Our target is an in-plane stress of 10.585 GPa for MoN (P6_3/mmc), within 1.000 GPa, and the setting to vary is the biaxial strain in the (10-10) plane. Each run is a PBE calculation in the unnamed plane-wave code. The choice is limited, as the calculations can be carried out only at -1.6, -0.8, +0.8 and +1.6 %.

At -0.8 %, the starting point, the result is -6.125 GPa.

Because more stretching needs more tensile stress, a value that is too low points towards +1.6 %. Running that setting yields 11.172 GPa.

The result is within the tolerance, so the search finishes after two runs.